The objective was an effective electron mass of 0.637 mₑ (tolerance 0.020 mₑ) for Sc2TeSe2 (single layer), adjusted through the biaxial strain in its plane. Runs were done in the unnamed plane-wave code with PBEsol. Runs were restricted to 0, +1.2, +2.4 and +3.6 %.

At +3.6 %, the initial run yielded 0.953 mₑ. The search started from an end setting, where the value was found to be too high. This left settings on one side only. +1.2 % followed and yielded 0.725 mₑ. A straight line through the last two runs reached the target at about +0.3 %. The nearest available setting was 0 %, which gave 0.646 mₑ. With 0.646 mₑ at 0 %, the target was reached. The search was closed after three runs.

The runs described above are listed below in the order in which they were carried out.

| strain (%) | electron mass (mₑ) |
|---|---|
| 3.6 | 0.953 |
| 1.2 | 0.725 |
| 0 | 0.646 |